## Determination of the thickness of a hydrogen-capped film with (110) faces at which Si (diamond) attains a target band gap

To locate the thickness of a hydrogen-capped film with (110) faces giving a band gap of 0.96 eV (within 0.03 eV) for Si (diamond), a series of rev-vdW-DF2 calculations was run in CP2K 2026.2. The grid of settings comprised 5.8, 9.7, 13.6 and 17.4 Å only.

The initial setting was 9.7 Å, giving 1.18 eV. The result exceeded the target. With only one point available, the direction of change was unknown, and a further run at 13.6 Å gave 1.02 eV.

The last step had moved in the right direction but not far enough, so the next run was made further on, at 17.4 Å. It gave 0.95 eV. The value was within the tolerance, and the search was complete after three runs.